Among 11 crystals that contain tin, we seek a crystal whose band gap equals 0.967 eV to within 0.100 eV. Candidates are calculated one after the other with PBE, using PySCF 2.15.1. The geometries on which these values rest were obtained by relaxation with PBEsol. For all candidates the mean atomic mass is available in advance. It is listed below.

```
candidate         mean atomic mass (u)
Ti2SnO6 (C222)                    34.5
KYSn2O6 (P4/mmm)                  46.1
SnSeS (Cm)                        76.6
Ti2GeSnO8 (Immm)                  34.6
CuAu2Sn (P-6m2)                  144.0
SnTeSe (Cm)                      108.4
SnO2 (P4_2/nmc)                   50.2
GeSnTe2 (P2/m)                   111.6
CsRbSnF6 (P3m1)                   50.1
GeSn (wurtzite)                   95.7
Ge7Sn (P3m1)                      78.4
```

Within crystals that contain tin, those with a higher mean atomic mass have in earlier results mostly shown a smaller band gap. The next candidate is chosen with this in mind.

Starting with Ti2GeSnO8, one obtains 1.470 eV. Too high a result calls for a higher mean atomic mass. The candidate KYSn2O6, at 46.1 u, gives 1.379 eV. By a linear estimate, the target corresponds to a mean atomic mass of about 98.2 u. The candidate nearest to this, GeSn at 95.7 u, yields 0.000 eV. A linear estimate from the last two results puts the target near a mean atomic mass of 60.9 u. The closest remaining candidate is SnO2, with 50.2 u, which yields 0.917 eV. Since this crystal matches the target of 0.967 eV, the search concludes with it.